Lattice parameter c of W2MoSi6 (C222) as a function of share of Si replaced by Ge

The aim is to find the share of Si replaced by Ge at which W2MoSi6 (C222) has a lattice parameter c of 6.594 Å, within 0.008 Å. The lattice parameter c is calculated with PBEsol in GPAW 26.7.0. Calculations are available only at 0, 33.3, 50, 83.3 and 100 %.

We start at 83.3 %, which gives 6.732 Å. This is too high, and one run does not show in which direction to go, so a second run is made at 100 %. It gives 6.759 Å.

This step was in the wrong direction. Going to 33.3 %, on the opposite side, gives 6.656 Å. This step was in the right direction but too short. Continuing to 0 % gives 6.597 Å. This meets the target of 6.594 Å within the tolerance, and no further runs are needed.